**Adjusting biaxial strain in the (0001) plane to bring MnTe (NiAs type) to a target Fermi velocity**

Aim of these runs: find the biaxial strain in the (0001) plane at which the Fermi velocity of MnTe (NiAs type) comes to 3.5 ×10⁵ m/s within 0.1 ×10⁵ m/s. Method: PBE, program: GPAW. The settings available to me are -3, -2, -1 and 0 %, and no others.

Run 1, at 0 %, gives 2.9 ×10⁵ m/s. The first run already sat at an end of the available settings and gave a value that is too low. Only one direction is left to try. I took -2 %, which gives 3.3 ×10⁵ m/s. Taking the last two points as a straight line puts the target at roughly -3.0 %, so I go to -3 %, the nearest setting. It gives 3.5 ×10⁵ m/s. That is inside the tolerance, and I need no further runs.

Below is each run from the steps above, kept in the order I carried them out.

```json
[
  {"strain (%)": 0, "mean Fermi velocity (×10⁵ m/s)": 2.9},
  {"strain (%)": -2, "mean Fermi velocity (×10⁵ m/s)": 3.3},
  {"strain (%)": -3, "mean Fermi velocity (×10⁵ m/s)": 3.5}
]
```